Following the volume per atom of VAg3O4 (C2/c) as the biaxial strain in the (001) plane changes, up to the target value

The question here is at which biaxial strain in the (001) plane the volume per atom of VAg3O4 (C2/c) reaches 15.174 Å³, within 0.030 Å³, and we answer it with PBE calculations in SIESTA 5.4.2. Now, runs can be done at -1.5, 0, +1.5 and +3 %, but not at any other setting.

We start at 0 %, which gives 14.958 Å³. The value so far is too low, and since stretching a crystal usually gives it more volume, the next setting to try is +1.5 %, which gives 15.157 Å³. That is close enough, and with two runs made the search is finished.